We need the strain along [11-20] under uniaxial stress that brings the volume per atom of Mg2ZrTiS6 (R3) to 20.340 Å³, within 0.020 Å³. Runs are made with PBE in the unnamed code. Results can be obtained only for -3, -2, -1 and 0 %.

We begin at 0 % and get 20.371 Å³. It is known that stretching a crystal usually gives it more volume. The value is too high, so −1 % is the next setting. It gives 20.295 Å³. The search ends without a match. −1 % and 0 % are neighbours, and their results bracket 20.340 Å³. Both miss the tolerance. The closest is 0 % at 20.371 Å³. Linear interpolation puts the target near −0.4 %.